We sought the thickness of a film with (110) faces at which the electron affinity of InN (zinc blende) reaches 4.173 eV, within 0.030 eV, using HSEsol calculations in VASP 6.6.1. The crystal structures used here had previously been relaxed with PBE. Within this study, runs can be made at 3.6, 5.4, 7.1 and 8.9 Å and at no other setting.

The first run, at 7.1 Å, gives 4.733 eV. Being too high, the result alone does not indicate the way to go, so we tried 3.6 Å next and obtained 4.184 eV. Since this result is within the tolerance, no further runs were needed. In total, the search took two runs.